Matching a target mean nearest-neighbour distance within crystals that contain tantalum

We screen 11 crystals that contain tantalum for a mean nearest-neighbour distance of 2.3242 Å, allowing 0.0300 Å, with sequential r2SCAN+SOC calculations in the unnamed code. The table below lists the mean atomic mass, which we know in advance for all candidates.

| candidate | mean atomic mass (u) |
|---|---|
| TaV (CsCl type) | 116 |
| TaMoN2 (P-6) | 76 |
| TaC (rock salt) | 96 |
| TaSiAs (P4/nmm) | 95 |
| TaMoCN (R3m) | 76 |
| TaMo2SiC4 (P3m1) | 56 |
| Ta2GaMo (Heusler) | 132 |
| TaP (WC type) | 106 |
| Ti3TaAl2N2 (P3m1) | 51 |
| Ta2Al3Ni (R-3m) | 84 |
| TiTaAlC (P6_3mc) | 67 |

Earlier results for crystals that contain tantalum show that those with a higher mean atomic mass mostly have a larger mean nearest-neighbour distance, and this guides the choice of candidates. For TaMo2SiC4, the first candidate, the calculation gives 1.9882 Å. This is too low, so we turn to a crystal with a higher mean atomic mass: Ta2Al3Ni, with a mean atomic mass of 84 u, gives 2.5939 Å. Since the result is too high, the next candidate has a lower mean atomic mass. TiTaAlC (67 u) gives 2.3103 Å. This crystal fulfils the criterion, which concludes the search.